We look for the strain along [001] under uniaxial stress that brings the Fermi velocity of HfN (rock salt) to 10.990 ×10⁵ m/s (tolerance 0.020 ×10⁵ m/s), calculating with r2SCAN in the unnamed plane-wave code. Only a fixed set of settings can be run here: 0, +1, +2 and +3 %.

The search begins at 0 %, with a result of 11.128 ×10⁵ m/s.

Too high on the first run, at the edge of the range. Only one direction is left to search. With +2 %, the result is 10.856 ×10⁵ m/s.

Going by a straight line through the last two results, the target should be near +1.0 %. At +1 %, the nearest setting, we get 11.000 ×10⁵ m/s.

This meets the target, and we stop.